## Locating a target density of states near the Fermi level among crystals of space group R-3m that contain ruthenium

Which of the 9 crystals of space group R-3m that contain ruthenium reaches a density of states near the Fermi level of 0.59 states/eV per atom, within 0.02 states/eV per atom? To answer this, PBE calculations in VASP are run for one candidate at a time.

Already known for all candidates, the mean atomic mass is listed below.

| candidate | mean atomic mass (u) |
|---|---|
| Al2RuB6 | 24 |
| Al4Ni2AgRu | 54 |
| CuRu | 82 |
| Al4AgRhRu2 | 65 |
| Au4Ru | 178 |
| Al4AgPtRu2 | 77 |
| Al4NiRhRu2 | 59 |
| NiRuGe4 | 75 |
| TaNbMn2Ru4 | 99 |

Guiding the choice is a trend seen in earlier results for crystals of space group R-3m that contain ruthenium, where a higher mean atomic mass mostly goes with a higher density of states near the Fermi level.

A first calculation, for TaNbMn2Ru4, yields a density of states near the Fermi level of 0.75 states/eV per atom.

The value lies above the target, so the search turns to a lower mean atomic mass and takes NiRuGe4, at 75 u. This gives 0.53 states/eV per atom.

Drawing a straight line through the two latest results gives a mean atomic mass of about 82 u. Among the remaining crystals, CuRu (82 u) is nearest, with a result of 1.19 states/eV per atom.

Too high. Next comes Al4AgPtRu2, whose mean atomic mass is lower, at 77 u, and its result is 0.59 states/eV per atom.

Its value matches the target of 0.59 states/eV per atom within the tolerance, so the search ends here.